Using VASP with mBJ, we calculate the band gap of 11 crystals that contain lithium one at a time, until one reaches 3.51 eV within 0.30 eV. Before these calculations, the structures were relaxed with a different method, PBEsol.

Below, the candidates are listed with their mean atomic mass, which we know beforehand.

```
candidate	structure	mean atomic mass (u)
Li2CO3	C2/c	12
LiBeP	P4/nmm	16
LiAuS2	Pnnm	67
Li2InBiS4	C2/m	58
Li2Te	antifluorite	47
Li3Sb	P6_3/mmc	36
LiBeSb	P4/nmm	46
Li2NbSbO6	R3	32
LiSiBO4	I-4	16
Li2PtF6	P4_2/mnm	36
LiBiO3	R-3c	53
```

In earlier results for crystals that contain lithium, crystals whose mean atomic mass is higher mostly have a band gap that is smaller. This gives us a reasonable order in which to try the candidates.

Our starting candidate is Li2InBiS4. Its band gap turns out to be 2.18 eV. We are below the target, and a crystal with a lower mean atomic mass comes next: Li2Te, at 47 u. Its result is 3.34 eV. Since this falls within the tolerance, this crystal is the answer, found after two runs.